Question: at which strain along [010] under uniaxial stress does the mean nearest-neighbour distance of Nb2O5 (P2/m) reach 1.9040 Å, within 0.0010 Å? Calculations with r2SCAN in VASP 6.6.1 are used to answer it. The settings at which a run can be performed are -3, -2, -1 and 0 %, and no intermediate values are available.

Run 1 is made at -3 %. Result: 1.8977 Å. So far the result is too low. It is known that stretching a crystal usually moves its atoms apart. The next setting is therefore -1 %, and it yields 1.9114 Å. A straight line through the last two runs reaches the target at about -2.1 %. The nearest available setting is -2 %, which gives 1.9040 Å. The result matches 1.9040 Å within the tolerance. The search ends here.